# A target effective electron mass among crystals of space group Cm that contain oxygen

Aim: among 9 crystals of space group Cm that contain oxygen, find one with an effective electron mass of 0.259 mₑ, within 0.030 mₑ. Candidates are calculated one by one with PBEsol+D3(BJ) in SIESTA 5.4.2. Before these calculations, each structure was relaxed using PBE.

Earlier calculations give the band gap of each candidate, as listed below.

| candidate | band gap (eV) |
|---|---|
| Na4SiGeS5O | 2.08 |
| CsCuH4SO5 | 2.56 |
| CsAgH4SO5 | 2.98 |
| MgBe3O4 | 5.30 |
| Na4SiGeS4O2 | 2.42 |
| Na4SiGeSO5 | 2.69 |
| CsKH4SO5 | 3.70 |
| In2SiGeO7 | 2.06 |
| Zn2Al3GaO8 | 2.23 |

Earlier results for crystals of space group Cm that contain oxygen show that those with a larger band gap mostly have a larger effective electron mass. This guides the choice here, though the rule is drawn from crystals of space group Cm that contain oxygen only.

For Na4SiGeS5O, the first candidate, the effective electron mass is 0.509 mₑ. Since the value is too high, In2SiGeO7 is chosen for its smaller band gap of 2.06 eV. Its result is 0.275 mₑ. This is the crystal that was looked for, so the search ends here.